Among 11 crystals that contain gallium, one is sought whose estimated Vickers hardness equals 6.2 GPa to within 0.2 GPa. Candidates are calculated in turn with MACE-MPA-0, using MACE 0.3.16.

The bulk modulus of each candidate, known from earlier calculations, is listed in the table below.

<table>
<tr><th>candidate</th><th>structure</th><th>bulk modulus (GPa)</th></tr>
<tr><td>AlGaIn2N4</td><td>P-42m</td><td>131.72</td></tr>
<tr><td>Al2GaIn2P5</td><td>Cm</td><td>82.73</td></tr>
<tr><td>AlGa2InSb4</td><td>Pmm2</td><td>46.95</td></tr>
<tr><td>GaAs</td><td>zinc blende</td><td>64.63</td></tr>
<tr><td>Al2Ga4AsP5</td><td>P1</td><td>84.50</td></tr>
<tr><td>GaIn4Sb4P</td><td>Cm</td><td>44.77</td></tr>
<tr><td>Al4GaSb2As3</td><td>I-4m2</td><td>65.00</td></tr>
<tr><td>Ga4In4As5P3</td><td>P3m1</td><td>59.23</td></tr>
<tr><td>Al3GaPN3</td><td>P3m1</td><td>141.78</td></tr>
<tr><td>AlGa4As5</td><td>Cm</td><td>68.46</td></tr>
<tr><td>Ga4In4Sb3As5</td><td>P3m1</td><td>49.18</td></tr>
</table>

Within crystals that contain gallium, earlier calculations show that a higher estimated Vickers hardness mostly accompanies a higher bulk modulus. Candidates are chosen with this in mind.

Starting with Al4GaSb2As3, one obtains an estimated Vickers hardness of 4.4 GPa.

Being too low, this result points to a crystal with a higher bulk modulus. The choice falls on Al2GaIn2P5 (82.73 GPa), which yields 5.8 GPa.

A straight line through the last two results places the target at a bulk modulus of about 87.80 GPa. Of the remaining candidates, Al2Ga4AsP5 comes nearest (84.50 GPa), and it gives 6.3 GPa.

Since this result is within the tolerance, the crystal in question is the one looked for.